The runs below search 13 crystals that contain indium for one whose effective electron mass is 1.02 mₑ, allowing 0.04 mₑ either way. Each run covers one candidate and uses LDA in SIESTA 5.4.2. The calculations use structures that had first been relaxed with PBEsol.

Earlier calculations give the minimum direct gap for every candidate, as shown in the following table.

```
candidate           minimum direct gap (eV)
AlGaInN3 (Cm)                           1.5
AlGa2InO6 (Cm)                          2.2
ScInC3N6 (R3c)                          2.6
In2BN3 (P6_3mc)                         0.6
Sc2AlInN4 (R-3m)                        2.0
KInP2S7 (C2)                            1.9
Ba2YInSe5 (Cmc2_1)                      1.0
YInPb2Se5 (Cmc2_1)                      1.3
MgZnIn4O8 (F-43m)                       1.6
Ga5In2N7 (I-4m2)                        0.9
Ba3In2O6 (I4/mmm)                       1.4
Al2InN3 (I-4m2)                         1.9
AlGaIn4N6 (P3m1)                        0.3
```

Within crystals that contain indium, previous results show a link between the two properties: a larger minimum direct gap mostly means a larger effective electron mass. The next candidate is chosen with this in mind.

MgZnIn4O8 is calculated first, with a result of 0.20 mₑ. Too low, so the next choice is ScInC3N6, whose minimum direct gap is larger (2.6 eV). The result is 1.01 mₑ. This crystal meets the target of 1.02 mₑ, which ends the search.